The task is to find the biaxial strain in the (11-20) plane at which the minimum direct gap of MgZnSn2O6 (R3) reaches 1.795 eV, within 0.010 eV. This is determined by calculations with PBE in VASP 6.6.1. Runs are limited to 0, +1, +2 and +3 %.

A first calculation at +1 % yields 1.862 eV. This is above the target. Since one run does not show which direction to take, a second run is made at 0 %. It gives 1.932 eV. A straight line through the last two runs reaches the target at about +2.0 %. The nearest available setting is +2 %, which gives 1.791 eV. This is within the tolerance, and the search ends.